The goal is to find, among 8 crystals of space group P6_3/mmc, a crystal whose shear modulus is 222 GPa to within 9 GPa. The shear modulus was computed with AM05 in SIESTA, candidate by candidate.

The table below lists the volume per atom of each candidate, as known from earlier calculations.

```
candidate  volume per atom (Å³)
WN2                         9.4
ScN                        13.2
Ge                         23.5
ScSb                       30.8
MoN2                        9.3
Sn                         35.7
NbP                        18.9
C                           5.7
```

For crystals of space group P6_3/mmc, earlier results suggest that those with a larger volume per atom mostly have a lower shear modulus. That helps narrow down which candidate to try.

Starting with C, the calculated shear modulus is 529 GPa. Too high. Moving to a larger volume per atom, the next candidate is Ge (23.5 Å³), which gives 49 GPa. The linear estimate from the last two results is a volume per atom of about 17.1 Å³. NbP comes closest among those left, with 18.9 Å³, and gives 42 GPa. NbP went in the opposite direction to what the volume per atom suggested, so the volume per atom is only a rough guide. Since the result is below the target, I picked a crystal with a smaller volume per atom, MoN2 with 9.3 Å³, and got 218 GPa. This one meets the target of 222 GPa, so the search ends here after four runs.